At what shear strain between [110] and [001] does the mean nearest-neighbour distance of Ga2Pt (antifluorite) come to 2.560 Å, within a tolerance of 0.001 Å? Calculations with PBEsol in the unnamed code are used to find out. For this question the available runs cover 0, +1.12, +2.25 and +3.38 % only.

The first run, at 0 %, gives 2.564 Å. Too high at the extreme setting, so the next run moves inward. At +1.12 % the result is 2.560 Å. With this the result falls inside the tolerance, so no further runs are needed.